## Tuning the mean nearest-neighbour distance of Ni3IrSi2Ge2 (Pm) by biaxial strain in the (001) plane

My aim in this section is to find the biaxial strain in the (001) plane at which Ni3IrSi2Ge2 (Pm) attains a mean nearest-neighbour distance of 2.374 Å, to within 0.001 Å. The calculations were done with revPBE, using VASP 6.6.1. Calculations are available only at the following settings: 0, +1, +2 and +3 %.

A first calculation at 0 % yields 2.356 Å.

The search has so far produced a value that is too low. As stretching a crystal usually moves its atoms apart, the setting to try next is +2 %. Its result is 2.368 Å.

The straight line through the previous two results meets the target near +3.0 %. I chose +3 % as the closest setting and obtained 2.374 Å.

This lies within the tolerance of the target, so I end the search here, after three runs.